Goal: among 10 crystals that contain strontium, one with an elastic constant C44 of 45.0 GPa, within 2.0 GPa. I run PBE in VASP on the candidates one after the other. From earlier calculations I already have the formation energy of each candidate:

```
candidate,formation energy (eV/atom)
SrMg2Bi2 (P-3m1),-0.596
SrCo3O4 (Pm-3m),-0.780
Sr2HfPbO6 (P4/mmm),-2.482
SrLiN (P4_2/mmc),-0.516
CsSrI3 (cubic perovskite),-1.761
SrZr2SnO6 (P4/mmm),-2.810
Sr6BiAsN2 (Fm-3m),-0.867
BaSrF4 (P4/mmm),-3.887
BaSrNb2O6 (Fm-3m),-2.855
BaSrTi2O6 (Fm-3m),-3.136
```

Among crystals that contain strontium, a higher formation energy has mostly gone with a lower elastic constant C44 in earlier results, so I let that guide the choice. Candidate 1 is CsSrI3. Result: 3.4 GPa. Too low. I moved to BaSrTi2O6, whose formation energy is lower (-3.136 eV/atom), and got 115.6 GPa. Linear estimate: formation energy about -2.271 eV/atom. Nearest remaining: Sr2HfPbO6, -2.482 eV/atom. Result: 59.9 GPa. The search turns up nothing further. What I have so far, together with the rule behind the search, places the wanted formation energy between -2.482 eV/atom and -1.761 eV/atom. I have no untried candidate in that range. My closest result remains 59.9 GPa, for Sr2HfPbO6.